Question: at which strain along [110] under uniaxial stress does the volume per atom of AlNi3C (Pm-3m) reach 10.51 Å³, within 0.01 Å³? We answer it with calculations using PBEsol in VASP. The available settings are 0, +1.5, +3 and +4.5 %. There are no runs at any other setting.

The first calculation, at 0 %, yields 10.38 Å³. Current value: too low. The physics says that stretching a crystal usually gives it more volume, so the next setting is +3 %, and it yields 10.46 Å³.

A straight line through the last two runs reaches the target at about +4.9 %. The nearest available setting is +4.5 %, which gives 10.51 Å³. Inside the tolerance. The search finishes after three runs.